# Finding the biaxial strain in the (111) plane that gives ZnSe (zinc blende) a chosen volume per atom

Which biaxial strain in the (111) plane gives ZnSe (zinc blende) a volume per atom of 22.505 Å³, within 0.040 Å³? To find out, we calculate the volume per atom with Stillinger-Weber in LAMMPS 22 Jul 2025 at several settings. Only the settings -1, 0, +1 and +2 % are open to calculation, and no values in between can be tried.

The search opens with a run at 0 %, which gives 22.773 Å³. So far the value is too high. Physics gives a clear hint here: stretching a crystal usually gives it more volume. Following that hint, we move to -1 % and obtain 22.506 Å³. This is within the tolerance, and the search ends here after two runs.